Calculations with HSEsol in VASP 6.6.1 are used to find the share of Te replaced by Se at which the band gap of LiZnPTe4 (I-4) is 2.527 eV, within 0.070 eV. The crystal structures used here had previously been relaxed with PBEsol. Within the present scheme, calculations are possible exclusively at 0, 50, 75 and 100 %.

The first run, at 0 %, gives 1.019 eV.

The search began at an extreme of the available settings. The value obtained there was too low, which leaves only settings on one side. Of these, 50 % is taken next and gives 1.624 eV.

The value moved towards the target but not far enough. Continuing in the same direction, the run at 75 % gives 1.925 eV.

The change was in the right direction but insufficient, so the next run is made further on, at 100 %. It yields 2.512 eV.

The target, 2.527 eV, is thus reached within the tolerance after four runs.